# HfO2 (Pca2_1): setting the static permittivity by biaxial strain in the (001) plane

Calculations in VASP 6.6.1 with PBEsol are used here. They should find the biaxial strain in the (001) plane at which HfO2 (Pca2_1) reaches a static permittivity of 22.33, within 0.20. For this search, the available settings are 0, +1, +2 and +3 %. Values in between cannot be calculated.

Run one is at 0 %. It yields 21.36. Because the first run sat at the end of the range and came out too low, only one side can be searched. +1 % is tried next. It yields 22.42. At +1 %, the result of 22.42 meets the target. In total, two runs were made.